At which biaxial strain in the (10-10) plane does the density of Ga3In2Sb4P (R3m) reach 5.32 g/cm³, within 0.01 g/cm³? We answer this with PBE calculations in VASP 6.6.1. The calculations can be run at -3, -2, -1 and 0 % and at no other settings.

A first run at 0 % yields 5.18 g/cm³. So far the result is too low. It is known that stretching a crystal usually lowers its density, so -2 % is the next setting to try. It gives 5.31 g/cm³. With this result inside the tolerance, the search is complete.